The aim is to find the pressure at which the basal-plane lattice thermal conductivity at 300 K of LaAlO3 (R-3c) reaches 8.1 W/(m K), within 0.1 W/(m K). Calculations with PBEsol in Quantum ESPRESSO are used to answer this. Because the runs were restricted to 0, 2, 4 and 8 GPa, intermediate settings are not considered here.

A first calculation is made at 2 GPa and gives 7.5 W/(m K).

With the result below the target and no direction yet known, a second run at 4 GPa is needed. It gives 8.1 W/(m K).

Since the target of 8.1 W/(m K) is met within the tolerance, the search stops here.